# Determination of the biaxial strain in the (0001) plane at which HfSiC2 (R3m) attains a given band gap

Calculations with r2SCAN in VASP are used to determine the biaxial strain in the (0001) plane at which the band gap of HfSiC2 (R3m) equals 1.641 eV, within 0.007 eV. Calculations can be carried out at the following settings only: -2.4, -1.2, 0, +1.2 and +2.4 %.

The search is begun at -2.4 %, where 1.470 eV is found. A result that is too low was obtained at the extreme setting used first. Hence only the settings on the remaining side need be considered. With 0 %, the value 1.583 eV is found.

Drawing a straight line through the two most recent results places the target at about +1.2 %. The calculation is carried out at +1.2 %, the setting closest to this, giving 1.621 eV. The change was in the right direction but too small. A run at +2.4 %, further along, yields 1.656 eV. No setting meets the tolerance. The neighbouring settings +1.2 % and +2.4 % give results on either side of 1.641 eV, and the nearer of them, from +2.4 %, is 1.656 eV. Linear interpolation between the two places the target at about +1.9 %.